The question here is at which strain along [11-20] under uniaxial stress the band gap of MgZnCd2S4 (P3m1) reaches 1.497 eV, within 0.006 eV. I answered it with PBEsol calculations in VASP. I could run the calculations only at the following settings: -3.6, -2.4, -1.2 and 0 %.

I began at -2.4 %, which gave 1.451 eV. The value was too low. Since one run alone does not indicate the direction, a second run followed at -3.6 %, giving 1.402 eV. A straight line through the last two runs reaches the target at about -1.3 %. The nearest available setting is -1.2 %, and it gave 1.494 eV. The result meets the target of 1.497 eV within the tolerance, which ended the search after three runs.